The volume per atom of Ti2AlCuO6 (R3) as a function of biaxial strain in the (0001) plane: locating a target value

Our question concerns Ti2AlCuO6 (R3): which biaxial strain in the (0001) plane yields a volume per atom of 9.98 Å³ within 0.02 Å³? We proceed by running PBEsol calculations in the unnamed plane-wave code. Calculations are available only at -1.2, 0, +1.2 and +2.4 %, so the answer has to be one of these settings.

The first run, at 0 %, gives 9.70 Å³. The value so far is too low. Since stretching a crystal usually gives it more volume, the next setting to try is +2.4 %, which gives 9.98 Å³. That is close enough to 9.98 Å³, and the search stops after two runs.